Runs with PET-OMat-S in UPET 0.3.1 are used to find the biaxial strain in the (001) plane at which the volume per atom of MnNi6Pt5 (P4/mmm) equals 13.191 Å³ within 0.020 Å³. Calculations are available only at the following settings: -2, -1, 0, +1 and +2 %.

The search begins at 0 %, with a result of 13.123 Å³. The value so far is too low. Since stretching a crystal usually gives it more volume, the next run moves to +2 %, which gives 13.254 Å³.

Drawing a straight line through the last two results puts the target near +1.0 %. At the nearest setting, +1 %, the result is 13.197 Å³. That falls within the tolerance, which ends the search. It took three runs in total.